### Crystals that contain gallium screened for a target volume per atom

This search covers 15 crystals that contain gallium. The goal is a volume per atom of 17.824 Å³, within 0.600 Å³. Candidates are calculated one at a time with r2SCAN in the unnamed plane-wave code.

We already have the mean atomic mass of each candidate. The table shows these values.

| candidate | mean atomic mass (u) |
|---|---|
| LiLaGa6 (P4/mmm) | 71 |
| HfZn3AlGa2 (P1) | 77 |
| GaIn3Sb4 (Cm) | 113 |
| Ga8AuSb (C222) | 88 |
| BaZrGa2O6 (P4/mmm) | 46 |
| AlGa4P4N (R3m) | 44 |
| Al2Ga2SbAs2P (P2) | 62 |
| Li2Ga2Se3S (C2) | 53 |
| Lu5Y2GaN8 (P4/mmm) | 77 |
| Al3GaGeSb2Te (Cm) | 74 |
| Ba2GaFe3O8 (P3) | 46 |
| Ga2InAs3 (P6_3mc) | 80 |
| Ga2GeTe (I-42d) | 85 |
| AlGa3In2As6 (P31m) | 76 |
| Al10GaInAs12 (Amm2) | 56 |

The choice is guided by earlier results for crystals that contain gallium. In those, the mean atomic mass and the volume per atom mostly increase together. A higher mean atomic mass therefore points to a larger volume per atom.

We begin with Ga2InAs3, which gives 24.635 Å³. The result is above the target. The next candidate should have a lower mean atomic mass. We take Al10GaInAs12, whose mean atomic mass is 56 u. It gives 23.281 Å³. The last result is too high. We therefore try AlGa4P4N, whose mean atomic mass of 44 u is lower. This gives 18.227 Å³. The tolerance is met. We have found the crystal we were looking for.